# Searching crystals with the half-Heusler structure that contain bismuth for a target mean nearest-neighbour distance

We screened 12 crystals with the half-Heusler structure that contain bismuth for a mean nearest-neighbour distance of 2.9071 Å, within 0.0100 Å, by calculating one candidate at a time with SevenNet-l3i5 in SevenNet 0.13.0.

The following table contains the mean atomic mass of all candidates, which was known in advance.

\begin{tabular}{lr}
\hline
candidate & mean atomic mass (u) \\
\hline
DyPdBi & 159 \\
ScNiBi & 104 \\
CePdBi & 152 \\
YbPdBi & 163 \\
NdPdBi & 153 \\
MgNiBi & 97 \\
VFeBi & 105 \\
LuPtBi & 193 \\
YNiBi & 119 \\
DyPtBi & 189 \\
LuNiBi & 148 \\
HoPtBi & 190 \\
\hline
\end{tabular}

Candidates were chosen according to earlier findings for crystals with the half-Heusler structure that contain bismuth, in which a higher mean atomic mass mostly accompanied a larger mean nearest-neighbour distance. For MgNiBi, calculated first, the mean nearest-neighbour distance came out as 2.7161 Å. Since the value fell short of the target, the next candidate was chosen with a higher mean atomic mass. The calculation for LuNiBi (148 u) yielded 2.7731 Å. The result fell short of the target, so a candidate with a higher mean atomic mass was calculated next. For HoPtBi, with 190 u, the result was 2.9134 Å. The result met the target of 2.9071 Å within the tolerance, and this crystal was taken as the one sought.